The target is an elastic constant C33 of 398 GPa, within 10 GPa. The candidates are 13 crystals of space group P-6m2 that contain fluorine. One candidate at a time is calculated with PET-MAD-S 1.6 in UPET 0.3.1.

Earlier calculations give the mean nearest-neighbour distance of each candidate. The table lists these values.

| candidate | mean nearest-neighbour distance (Å) |
|---|---|
| ScZn2Te3F | 2.677 |
| HfAlN2F | 1.923 |
| Mg2MoAs2F | 2.235 |
| LaMg2Te3F | 2.829 |
| ScZn2S3F | 2.411 |
| HfGaP2F | 2.324 |
| ZnCdPF | 2.365 |
| Mg2MoC2F | 2.015 |
| ScZn2Se3F | 2.510 |
| La2BrNF2 | 2.539 |
| CdCuPF | 2.257 |
| Ba2Hf2P3F3 | 2.548 |
| Mg2MoN2F | 1.976 |

Among crystals of space group P-6m2 that contain fluorine, a larger mean nearest-neighbour distance mostly goes with a lower elastic constant C33. This rule comes from earlier results. It is used to pick the next candidate. The calculation for ScZn2Se3F comes first. Its elastic constant C33 is 160 GPa. The value is too low. The search moves to a smaller mean nearest-neighbour distance. For Mg2MoC2F, with 2.015 Å, the result is 400 GPa. This crystal meets the target of 398 GPa. The search ends here.